At which thickness of a film with (110) faces does the mean nearest-neighbour distance of FeRh (CsCl type) reach 2.570 Å, within 0.001 Å? Calculations with PET-OMat-S in UPET answer this. For this question the available settings are 6.3, 8.4, 10.5 and 12.6 Å, and the answer must be drawn from among them.

At 8.4 Å, the starting point, the result is 2.558 Å. The result falls short of the target. One run cannot show the direction, so we try 10.5 Å as well and obtain 2.563 Å.

The step was in the right direction but too short. A run further on, at 12.6 Å, gives 2.570 Å. That is within the tolerance, and the search stops here.